# Searching among crystals of four elements for a target maximum zone-centre phonon frequency without LO shift

The question in this part is which of 11 crystals of four elements has a maximum zone-centre phonon frequency without LO shift of 288.23 cm⁻¹, within 20.00 cm⁻¹, where the maximum zone-centre phonon frequency without LO shift is calculated for one candidate at a time with PBE in VASP. Earlier calculations provide the volume per atom of all the candidates, and these values are collected in the following table.

```
candidate     structure  volume per atom (Å³)
Cs2CuAsI6         Fm-3m                39.129
NaLi6BiO6          R-3m                10.807
Zr2HfTiSe8        P-4m2                23.533
Li2TiWO6             R3                10.338
Zn4CdSe4S           R3m                24.047
MgZnGa4O8         F-43m                10.814
Al4GaAs4P           R3m                23.016
Cd5Te2Se2S          R3m                31.511
MnCoNiSi          F-43m                11.381
ZnGeAsN            P3m1                17.324
Sn2Pb3Te3Se2       I4mm                32.657
```

The choice of candidates was guided by earlier results for crystals of four elements, which show that those with a larger volume per atom mostly have a lower maximum zone-centre phonon frequency without LO shift.

The search begins with MgZnGa4O8, for which the calculation gives 659.77 cm⁻¹.

Since the result is too high, I chose a crystal with a larger volume per atom next, namely Zn4CdSe4S (24.047 Å³), and it gives 300.15 cm⁻¹.

That is within the tolerance, which identifies this crystal as the one being searched for.